# Selecting from crystals that contain nitrogen by band gap

Among 15 crystals that contain nitrogen, one with a band gap of 3.726 eV (tolerance 0.200 eV) is sought. Each candidate is calculated separately, HSE06 in the unnamed code. All geometries come from a prior relaxation with PBEsol. Each candidate's mean atomic mass is known in advance, as follows:

\begin{tabular}{lr}
\hline
candidate & mean atomic mass (u) \\
\hline
AgH2N (I-4) & 31 \\
Ta3VN2 (P3m1) & 104 \\
Ta5V5N12 (P321) & 60 \\
Co3InN (Pm-3m) & 61 \\
HfSi4PbN8 (Pm) & 44 \\
NbCrN2 (Imma) & 43 \\
Zr6Hf4VAlN12 (C2) & 63 \\
HfSn2N4 (Pm) & 67 \\
Lu2BiN (P4/nmm) & 143 \\
TiInCo2N (P4/mmm) & 59 \\
TiSiN2O (Cc) & 24 \\
AlBN2 (R3m) & 16 \\
Sc2Ga5InN8 (P-42m) & 42 \\
Y3ScIn4B4N12 (P3m1) & 41 \\
YAlAsN (P3m1) & 51 \\
\hline
\end{tabular}

The choice of candidates follows a trend seen earlier for crystals that contain nitrogen. Those with a higher mean atomic mass mostly have a smaller band gap.

Run 1, Lu2BiN: 0.000 eV. Too low. Zr6Hf4VAlN12, whose mean atomic mass is 63 u, is lower in mean atomic mass and gives 0.000 eV. Too low, so a crystal with a lower mean atomic mass is next: AlBN2 (mean atomic mass 16 u). It gives 4.394 eV. A linear estimate puts the target at a mean atomic mass of about 23 u. TiSiN2O comes nearest with 24 u and yields 3.809 eV. The result is close enough to 3.726 eV, and the search ends with this crystal.